This experiment searches 12 crystals of three elements for a band gap of 3.54 eV, with a tolerance of 0.20 eV. The band gap of each candidate is obtained separately with PBE in GPAW 26.7.0. Before these calculations, all structures were relaxed with r2SCAN. The candidates with their known mean atomic mass are as follows.

```
candidate,mean atomic mass (u)
Mg2SeS (Cm),40
ScNbO4 (I-4m2),34
Na3LuF6 (P2_1/c),36
WMoO6 (P4/mmm),47
Si3SnO8 (P-4m2),28
InAgS2 (I-42d),72
Cd3TeSe2 (P6_3mc),104
ZrSi3O8 (P-4m2),25
Rb3TaO8 (I-42m),47
Nb2Pb3O8 (C2),72
SiGe4Sn (P2_1),73
Pt6Si2Ge (P-6),144
```

Within crystals of three elements, the mean atomic mass and the band gap have so far tended to move in opposite directions, those with a higher mean atomic mass mostly having a smaller band gap. This informs the selection.

Rb3TaO8 is calculated first, giving a band gap of 3.22 eV. This is too low, so a crystal with a lower mean atomic mass is taken next: Mg2SeS, with 40 u. It gives 2.94 eV. Against the rule of thumb, Mg2SeS lies further from the target than before. The mean atomic mass evidently does not decide the matter alone, and the search goes on. Since the value lies below the target, Si3SnO8 is chosen for its lower mean atomic mass of 28 u. Its result is 3.62 eV. This crystal is therefore the one sought, and no further candidates are examined.